**Search over share of Al replaced by Cd for a target lattice parameter a of Al2PN (P3m1)**

The question is which share of Al replaced by Cd brings the lattice parameter a of Al2PN (P3m1) to 3.44 Å within 0.01 Å. It is answered by runs with PBE in VASP 6.6.1. Results can be obtained at 0, 5.56, 12.5 and 25 % only.

The search begins at 25 %, which gives 3.38 Å. The first run used an end setting. Its result is too low. So the remaining candidates all lie on one side. The run at 5.56 % comes next. It yields 3.47 Å. A linear estimate from the last two runs puts the target at about 12.0 %. The closest setting on offer is 12.5 %. It gives 3.44 Å. This meets the target of 3.44 Å. The search took three runs.